The question is which strain along [111] under uniaxial stress brings the mean nearest-neighbour distance of LiH (rock salt) to 1.9858 Å, within 0.0010 Å. Calculations with PBEsol in VASP answer it. The available settings are -1.6, -0.8, 0, +0.8 and +1.6 %. No others can be run.

Starting at −0.8 % yields 1.9818 Å. So far the result is too low. Since stretching a crystal usually moves its atoms apart, the next setting is +0.8 %. It gave 1.9914 Å. The linear estimate from the last two runs is about −0.13 %. The closest setting on offer is 0 %. The result is 1.9865 Å. This matches the target within the tolerance. The search ends here.

For reference, each run from the steps above is listed here in sequence.

| strain (%) | mean nearest-neighbour distance (Å) |
|---|---|
| −0.8 | 1.9818 |
| 0.8 | 1.9914 |
| 0 | 1.9865 |